Determination of the strain along [001] under uniaxial stress at which CsPbBr3 (cubic perovskite) attains a target volume per atom

The strain along [001] under uniaxial stress at which the volume per atom of CsPbBr3 (cubic perovskite) reaches 39.0 Å³, within 0.1 Å³, was sought by calculations at the PBEsol level with VASP. Runs are available at -4.5, -3, -1.5 and 0 % only.

Initially, -1.5 % was used, and 39.9 Å³ was obtained. A value that is too high has been obtained up to this point. Since stretching a crystal usually gives it more volume, the setting -3 % is selected next, and the result is 39.4 Å³. The last two results, joined by a straight line, place the target at about -4.2 %. At -4.5 %, the nearest setting available, 39.0 Å³ was obtained. This lies within the tolerance, and the search is ended.